Transverse speed of sound across crystals with the rock-salt structure: finding a match to the target

The aim is to find, among 10 crystals with the rock-salt structure, a crystal whose transverse speed of sound is 4.294 km/s to within 0.100 km/s. Each candidate is calculated in turn with r2SCAN using VASP 6.6.1. From earlier calculations, the volume per atom of each candidate is already known:

```
candidate	volume per atom (Å³)
KI	44.6
GeC	10.3
KF	18.8
InS	22.4
KCl	31.1
KBr	36.1
BeSe	14.9
EuO	16.0
HfAs	19.6
YN	14.7
```

Since earlier results for crystals with the rock-salt structure show that a larger volume per atom mostly comes with a lower transverse speed of sound, that relation is used to decide which candidate to try.

The first candidate is KI, and its transverse speed of sound comes out at 1.464 km/s. That is too low, so the next candidate should have a volume per atom that is smaller: KF, with 18.8 Å³. It gives 2.678 km/s. As the result lies below the target, the search continues with GeC, where the volume per atom is smaller at 10.3 Å³, and obtains 4.342 km/s. This is the one we were after, which ends the search after three runs.